At which biaxial strain in its plane does the band gap of WS2 (single layer) reach 1.57 eV, within 0.05 eV? Calculations with PBE in SIESTA answer this. Runs are available only at 0, +1.2, +2.4 and +4.8 %.

Starting at 0 % gives a value of 1.85 eV. With the extreme setting, the first result was too high. The search therefore continued on the one remaining side with +1.2 %, which gave 1.55 eV. This lies within the tolerance of the target, so the search ends. By interpolation, the value of exactly 1.57 eV corresponds to about +1.12 %.